This search looks for the strain along [100] under uniaxial stress that gives Pb2BrClF2 (P4mm) a maximum zone-centre phonon frequency without LO shift of 265.1 cm⁻¹, within 0.6 cm⁻¹. All runs use PBE in the unnamed plane-wave code. The available settings are -3, -1.5, 0, +1.5 and +3 %, and no others can be run.

Our first run is at 0 %, with a result of 267.4 cm⁻¹.

The value is too high, but one run does not show the direction. We try −3 % next and get 274.0 cm⁻¹.

A linear estimate based on the last two runs lands at about +1.0 %. The run at the nearest setting, +1.5 %, gives 264.9 cm⁻¹.

That lands within the tolerance, so we are done after three runs.

For reference, this is the full list of runs, oldest first:

```
strain (%),"max. phonon at Γ, no LO shift (cm⁻¹)"
0,267.4
-3,274.0
1.5,264.9
```